The question is at which pressure the volume per atom of WO3 (Pbcn) reaches 12.576 Å³, within 0.100 Å³. Calculations with PBEsol in the unnamed plane-wave code answer it. Runs are available only at 0, 4, 8 and 12 GPa.

Run one is at 8 GPa and gives 12.059 Å³. The last result was too low. The next setting was chosen on the side indicated by a known effect. That effect is that pressure lowers the volume per atom. With 4 GPa, the value is 12.637 Å³. This value lies close enough to the target of 12.576 Å³. The search is complete. The runs, interpolated, reach exactly 12.576 Å³ at about 4.42 GPa.